# Finding the thickness of a film with (11-20) faces at which GeTe (R3m) reaches a given surface energy

Consider GeTe (R3m). Calculations with PBE in Quantum ESPRESSO 7.5 are used to find the thickness of a film with (11-20) faces at which its surface energy equals 0.208 J/m², to within 0.004 J/m². Runs are available only at 4.2, 8.4, 12.7 and 16.9 Å, and no intermediate settings may be used.

The first run, at 4.2 Å, gives 0.170 J/m².

With the first setting taken from one end of the range, the value it gives is too low, and so the search can only continue in one direction. Moving on to 8.4 Å, we obtain 0.208 J/m². The result is within the tolerance of the target, so we stop here, having made two runs.